**Data on crystals of three elements: selection by formation energy**

A crystal with a formation energy of -0.8164 eV/atom, to within 0.1000 eV/atom, is to be found among 13 crystals of three elements. Each candidate is calculated in turn with r2SCAN in the unnamed code.

The mean nearest-neighbour distance of each candidate, known from earlier calculations, is listed in the following table.

| candidate | structure | mean nearest-neighbour distance (Å) |
|---|---|---|
| AlGaO3 | R3 | 1.875 |
| Ca2Mn2O5 | Pbam | 2.003 |
| NaSnP | P4/nmm | 2.777 |
| V3In3N8 | P-6 | 1.843 |
| TaNb2C3 | P-3m1 | 2.230 |
| ZrHfN2 | Pmmn | 2.267 |
| Ta2AsP | Imm2 | 2.550 |
| Zr2CN | R3m | 2.162 |
| CaGaN | P4/nmm | 2.031 |
| NaAg4Sb2 | R-3m | 2.886 |
| NbVN2 | Pmm2 | 2.129 |
| TiP2O7 | P2_1 | 1.563 |
| Cu2PtW | P4/mmm | 2.647 |

A trend known from earlier results for crystals of three elements was used: a larger mean nearest-neighbour distance mostly goes with a higher formation energy. The first candidate is TiP2O7, and its formation energy comes out as -2.6830 eV/atom. A crystal with a larger mean nearest-neighbour distance is required, as the last value is too low. ZrHfN2, whose mean nearest-neighbour distance is 2.267 Å, yields -1.8876 eV/atom. Since the value is too low, a candidate with a larger mean nearest-neighbour distance is chosen. Cu2PtW (2.647 Å) gives 0.3335 eV/atom. A straight line through the last two results puts the target at a mean nearest-neighbour distance of about 2.450 Å. Of the remaining candidates, Ta2AsP comes closest (2.550 Å), and it gives -0.8239 eV/atom. The target -0.8164 eV/atom is thereby met, so this crystal was taken as the one looked for.